Target: a mean nearest-neighbour distance of 2.02 Å, within 0.02 Å, among 8 crystals of three elements. Each candidate is calculated with MACE-MPA-0 in MACE, one after the other. The known mean atomic mass of the candidates is as follows.

```
candidate  structure  mean atomic mass (u)
RhIrO4          Cmmm                  59.9
AlB3P4         P-43m                  22.9
NbSiC2            Cm                  36.3
Co3NiSi2          Pm                  48.6
In2AuSb3       P-3m1                 132.0
Al4NiHg         R-3m                  61.2
TiBiO3          P4mm                  61.0
Al3GaO6           R3                  24.7
```

Earlier results for crystals of three elements show that those with a higher mean atomic mass mostly have a larger mean nearest-neighbour distance. The search uses this to choose the next candidate.

1. Calculation of Al4NiHg comes first and gives 2.45 Å.
2. With the value too high, AlB3P4 follows, with a lower mean atomic mass of 22.9 u. It yields 2.03 Å.

With this value inside the tolerance, the crystal is the one sought, and the workflow finishes after two runs.